**Searching among crystals of space group P-3m1 that contain nickel for a crystal with a prescribed maximum zone-centre phonon frequency without LO shift**

In this protocol the maximum zone-centre phonon frequency without LO shift of 11 crystals of space group P-3m1 that contain nickel is calculated one crystal after the other with SevenNet-0 in SevenNet 0.13.0 until one of them reaches 380 cm⁻¹ within 6 cm⁻¹.

The table below gives, for each candidate, the volume per atom obtained in earlier calculations.

```
candidate,volume per atom (Å³)
Ni2IrSi6,14.10
Fe8CoNi3,10.39
Co2NiSi6,13.01
Ni3IrSi2,11.71
Co2NiRu3,12.11
Al6CoNi2,14.91
MnFe2Ni9,11.12
Li2CoNiO4,8.79
Ni2RuSi6,13.95
K2CoNiO4,12.42
Na2CoNiO4,10.54
```

The choice of candidate follows a trend seen in earlier results for crystals of space group P-3m1 that contain nickel: where the volume per atom is larger, the maximum zone-centre phonon frequency without LO shift is mostly lower. We begin with Ni2IrSi6, and the calculation gives 353 cm⁻¹. This is too low, so the next candidate should have a smaller volume per atom. We choose Co2NiSi6, whose volume per atom is 13.01 Å³, and obtain 383 cm⁻¹. That agrees with the target of 380 cm⁻¹ closely enough, so this is the crystal in question, and the search stops.